We determine, through calculations with r2SCAN in VASP 6.6.1, the biaxial strain in the (100) plane at which the density of Pb2TeS (Pmm2) equals 7.17 g/cm³ within 0.03 g/cm³. Runs were possible at -3, -1.5, 0, +1.5 and +3 % and at no other settings, which limits the question to these points.

The first run, at 0 %, gives 7.46 g/cm³. The value so far was too high. Because stretching a crystal usually lowers its density, the next run used +3 %, which gave 7.17 g/cm³. This lies within the tolerance, so the search ends here.